### Matching a given formation energy among crystals of four elements

This section searches 12 crystals of four elements for one whose formation energy is -0.616 eV/atom, within 0.040 eV/atom. Each candidate is calculated separately with r2SCAN in GPAW 26.7.0.

For each candidate, the mean atomic mass is known in advance. The values are:

| candidate | mean atomic mass (u) |
|---|---|
| TaNbVN3 (Pm) | 61 |
| MgZn2CdS4 (Amm2) | 49 |
| BaSbPO2 (P4/mmm) | 64 |
| Sc2InBN4 (P3m1) | 34 |
| AlNiAgPt (Pmmm) | 97 |
| Al6SbAs2P3 (Cm) | 44 |
| Cu3AuPd2Sn6 (R3) | 109 |
| Ni2Pt2Si3Ge (Pm) | 83 |
| CdCu2SnSe4 (I-4) | 84 |
| Zr4AlInN2 (P-6m2) | 67 |
| InCu3PdBi (P-6m2) | 103 |
| HfNbRu4Si4 (P4/mmm) | 79 |

Earlier results for crystals of four elements show that a higher mean atomic mass mostly goes with a higher formation energy. This tendency guided the choice of candidates.

Starting with Zr4AlInN2, the calculated value is -1.228 eV/atom. To raise the result, a candidate with a higher mean atomic mass is selected: InCu3PdBi (103 u), giving 0.082 eV/atom. By a straight line through the last two points, the target corresponds to a mean atomic mass of about 84 u. CdCu2SnSe4, with 84 u, is the closest of the remaining crystals and gives -0.448 eV/atom. The straight line through the two latest results indicates a mean atomic mass of about 78 u. Among those left, HfNbRu4Si4, at 79 u, is nearest. It yields -0.589 eV/atom. As the result lies within the tolerance, the search ended with this crystal.